Task: find the thickness of a film with (001) faces at which the mean nearest-neighbour distance of ZrRuP (Pnma) reaches 2.475 Å, within 0.003 Å. Calculations with PBEsol in the unnamed plane-wave code answer this. At 3.6, 7.3, 10.9 and 14.6 Å a run is possible, and at no other setting.

Starting at 7.3 Å yields 2.455 Å. That is too low. One run cannot show which way to go, so a second one follows at 10.9 Å. It gives 2.467 Å. Going the same way, the search continues at 14.6 Å. Result: 2.475 Å. This lies within the tolerance. Done in three runs.